Lattice parameter a of ScAuSn (half-Heusler) as a function of share of Sc replaced by Y

Aim: to find the share of Sc replaced by Y at which the lattice parameter a of ScAuSn (half-Heusler) reaches 6.4964 Å, within 0.0030 Å. Method: r2SCAN calculations in the unnamed plane-wave code. No setting other than 0, 6.25, 12.5 and 25 % can be used in the runs.

Starting at 0 %, the calculation yields 6.4644 Å. Since the result at the extreme setting was already too low, the search continues on the one remaining side with 12.5 %, which gives 6.4951 Å. The value is within the tolerance, which ends the search after two runs.